Candidates: 10 crystals that contain boron. Target estimated Vickers hardness 22.13 GPa ± 0.60 GPa. One calculation per candidate, PBEsol, VASP 6.6.1. Candidates with their formation energy, as calculated before:

| candidate | structure | formation energy (eV/atom) |
|---|---|---|
| Al3BAs2P2 | Pm | -0.2882 |
| B4SbAsP2 | Pmm2 | -0.0488 |
| Al2GaBN4 | I-42m | -1.1123 |
| GaB2N3 | Imm2 | -0.9231 |
| B2SbAs | P3m1 | 0.2480 |
| GaBPN | P3m1 | -0.4848 |
| Al3BN4 | P-43m | -1.2546 |
| AlGaB2As4 | P-42m | -0.0011 |
| In3BAs2P2 | Pmm2 | -0.0020 |
| Al2GaBP2N2 | Pm | -0.5834 |

Previous results for crystals that contain boron: higher formation energy, mostly lower estimated Vickers hardness. Used to order the candidates.

First candidate: Al2GaBP2N2. Estimated Vickers hardness: 11.05 GPa. This is too low, so the next candidate has a lower formation energy: Al3BN4, with -1.2546 eV/atom. It gives 21.97 GPa. This crystal fits. No further candidates checked.